Calculations with HSE06 in the unnamed code are used, one candidate at a time, to find which of 11 crystals that contain tantalum reaches a density of states near the Fermi level of 0.49 states/eV per atom, allowing 0.01 states/eV per atom.

The table below lists the mean nearest-neighbour distance for each candidate, taken from earlier calculations.

| candidate | structure | mean nearest-neighbour distance (Å) |
|---|---|---|
| Ti2TaPd3Ge3 | Amm2 | 2.545 |
| Ta3VCN3 | P3m1 | 2.169 |
| TaSi2 | Cmcm | 2.515 |
| TaGe | rock salt | 2.609 |
| TaAu3 | P4/mmm | 2.879 |
| Ta3Pt | Pm-3n | 2.657 |
| Ta2RuCN2 | Pm | 2.020 |
| Ba2ZrTaO6 | Fm-3m | 2.210 |
| Ta3Mo2 | R-3m | 2.735 |
| Ta4W5 | P-3m1 | 2.722 |
| Ta2C | R-3m | 2.171 |

Within crystals that contain tantalum, previous results suggest that a larger mean nearest-neighbour distance usually comes with a higher density of states near the Fermi level, so the mean nearest-neighbour distance serves as a guide.

The crystal Ta3Mo2 comes first, and its density of states near the Fermi level turns out to be 0.56 states/eV per atom. As the result is too high, the search moves to a smaller mean nearest-neighbour distance and takes Ta3Pt (2.657 Å), which comes out at 0.91 states/eV per atom. Contrary to the rule of thumb, Ta3Pt took the result further from the target, which shows that the mean nearest-neighbour distance does not decide the matter alone. The search goes on. Since the result lies above the target, the next candidate should have a smaller mean nearest-neighbour distance. The crystal Ta2RuCN2, with 2.020 Å, gives 0.29 states/eV per atom. A linear estimate through the previous two points places the target at a mean nearest-neighbour distance near 2.225 Å. Of the untried candidates, Ba2ZrTaO6 with 2.210 Å lies closest and comes out at 0.17 states/eV per atom. For Ba2ZrTaO6 the result departed from the target against expectation, showing that the mean nearest-neighbour distance is only part of the picture. The search carries on from here. To bring the result up, a crystal with a larger mean nearest-neighbour distance is needed, and TaGe, with a mean nearest-neighbour distance of 2.609 Å, gives 0.49 states/eV per atom. This result lies within the tolerance, and the crystal is the one sought.